The share of Ga replaced by In is sought at which the film height of AlGa5Se6 (single layer) comes to 5.132 Å, within 0.020 Å. The film height is calculated with PBE in GPAW. Runs can be made only at 0, 20, 60, 80 and 100 %.

The first run is at 100 % and gives 5.295 Å.

Since the first run already sat at an end of the range and came out too high, every remaining candidate lies on one side of it. Next: 60 %. Result: 5.129 Å.

The target is 5.132 Å, and this result is within the tolerance. Total: two runs.

For exactly 5.132 Å, interpolation between runs points to about 60.7 %.